## Screening crystals of space group Cm that contain sulfur by volume per atom

Which of 12 crystals of space group Cm that contain sulfur has a volume per atom of 24.30 Å³, to within 0.40 Å³? We calculate the volume per atom one candidate at a time with MACE-MPA-0 in MACE 0.3.16.

The known mean atomic mass of each candidate is given in the following table.

| candidate | mean atomic mass (u) |
|---|---|
| Zn5Cd3S8 | 58 |
| SnSeS | 77 |
| Mg5HgTe2Se3S | 71 |
| Mg5HgTe5S | 83 |
| ZnCdHg2S4 | 88 |
| LaScTa2S8 | 67 |
| Ag2Sb2Te3S3 | 94 |
| Ba4Cu2S3O3 | 68 |
| Hg4Se3S | 134 |
| Sn2Pb3SeS4 | 107 |
| In2Te2S | 103 |
| Sn2Sb2Te3S2 | 103 |

The choice is guided by a trend seen in earlier results for crystals of space group Cm that contain sulfur: a higher mean atomic mass mostly means a larger volume per atom.

We start with Sn2Sb2Te3S2, which gives 32.34 Å³.

The result is above the target. Next is Zn5Cd3S8, with a lower mean atomic mass of 58 u, which gives 22.32 Å³.

From the last two results, a linear estimate suggests a mean atomic mass of about 67 u. We take LaScTa2S8, the nearest remaining crystal at 67 u, and get 24.28 Å³.

The search ends here, since this crystal is the one sought.